## Search over pressure for a target volume per atom in BN (wurtzite)

The task was to find the pressure at which the volume per atom of BN (wurtzite) reached 5.80 Å³, within 0.01 Å³. This was determined with GFN1-xTB calculations in tblite. Runs were restricted to 0, 2.5, 5, 7.5 and 10 GPa.

Run one was done at 0 GPa and gave 5.91 Å³. Because pressure lowers the volume per atom, and because the value so far was too high, the search continued with 2.5 GPa. This run gave 5.87 Å³. A linear estimate from the last two results put the target at about 6.9 GPa. The run was made at 7.5 GPa, the closest setting, and gave 5.80 Å³. That value lay within the tolerance, and the search was closed.